# Looking through crystals of space group Pmm2 for a crystal of the right mean nearest-neighbour distance

Among 13 crystals of space group Pmm2, the goal is a mean nearest-neighbour distance of 2.152 Å, within 0.040 Å. Candidates are calculated individually with PET-OMAD-S using UPET.

The mean atomic mass is already known for every candidate, as listed below.

| candidate | mean atomic mass (u) |
|---|---|
| HfTi2Ta3N6 | 75.09 |
| In2BiSb | 140.09 |
| Al2InBN4 | 29.45 |
| AlGaSbN | 58.12 |
| Ti3NbSi2C2 | 39.59 |
| InBSbP | 69.59 |
| NiIrSi2 | 76.77 |
| Zr5Nb | 91.50 |
| TaNbO5 | 50.55 |
| CuHg3S4 | 99.19 |
| Si2GeC | 35.20 |
| Ga5BAs6 | 67.41 |
| Al2CdAg5 | 88.22 |

Among crystals of space group Pmm2, the earlier results show a trend: a higher mean atomic mass mostly comes with a larger mean nearest-neighbour distance. This tells us where to look. I started with InBSbP, whose mean nearest-neighbour distance comes out as 2.202 Å. Too high, so the next choice is Ga5BAs6, whose mean atomic mass is lower at 67.41 u. The result is 2.324 Å. For Ga5BAs6 the result moved away from the target, which shows that the mean atomic mass alone is not a reliable guide. Since the result is too high, I moved to a crystal with a lower mean atomic mass, namely TaNbO5 (50.55 u), which gives 1.887 Å. A straight line through the last two results puts the target at a mean atomic mass of about 60.77 u. Of the remaining candidates, AlGaSbN is closest, at 58.12 u, and it gives 2.136 Å. This crystal matches the target within tolerance, which ends the search.